I ask which of 11 crystals of space group P3m1 that contain arsenic has a minimum direct gap of 0.60 eV, within 0.08 eV, and calculate the minimum direct gap for one candidate at a time with HSE06 in the unnamed plane-wave code. The structures used here had been relaxed beforehand with PBEsol, not with the method of the calculations themselves.

The table below gives the known mean atomic mass of all candidates.

| candidate | mean atomic mass (u) |
|---|---|
| Ga2AsP | 61.34 |
| Al2InAsP2 | 50.94 |
| ScAlAsN | 40.22 |
| AlGa2SbAs2 | 73.01 |
| AlInSbAs | 84.62 |
| AlGa2As2P | 57.87 |
| Al2AsP | 39.96 |
| YAlAsN | 51.20 |
| MgGeAsN | 46.47 |
| ScAlIn4As5N | 76.65 |
| In2AsP | 83.88 |

In earlier results for crystals of space group P3m1 that contain arsenic, crystals with a higher mean atomic mass mostly had a smaller minimum direct gap. I rely on this when picking the next candidate. Beginning with Ga2AsP, I get 1.61 eV. That is too high, so I turn to a crystal with a higher mean atomic mass: ScAlIn4As5N, whose mean atomic mass is 76.65 u. It gives 0.21 eV. A linear estimate from the last two results places the target near a mean atomic mass of 72.39 u. The closest remaining candidate is AlGa2SbAs2 (73.01 u). It gives 0.65 eV. So this is the crystal the search was meant to find.